The task is to find which of 11 crystals of space group P2_1/c has a maximum zone-centre phonon frequency without LO shift of 455.2 cm⁻¹, to within 9.0 cm⁻¹. The maximum zone-centre phonon frequency without LO shift is calculated for one candidate at a time with PET-OMAD-S in UPET. The following table gives the known mean atomic mass for every candidate.

```
candidate	mean atomic mass (u)
RuP4	45.0
Ca2ZrSnS6	48.2
CdP4	47.3
WSe3	105.2
OsAsS	99.1
RuAsS	69.4
SrMgTe4	103.7
Pt5S4	122.6
TaInSe2S2	86.3
Pt2SiGe	122.7
Pt5Te4	165.1
```

The selection draws on earlier results for crystals of space group P2_1/c, in which a higher mean atomic mass has mostly been accompanied by a lower maximum zone-centre phonon frequency without LO shift.

1. Pt5Te4 was calculated first and gives 211.7 cm⁻¹.
2. Next comes RuAsS, chosen for its lower mean atomic mass of 69.4 u because the last result was too low, and it yields 448.8 cm⁻¹.

The result lies within tolerance of the target of 455.2 cm⁻¹, so the search closes with this crystal.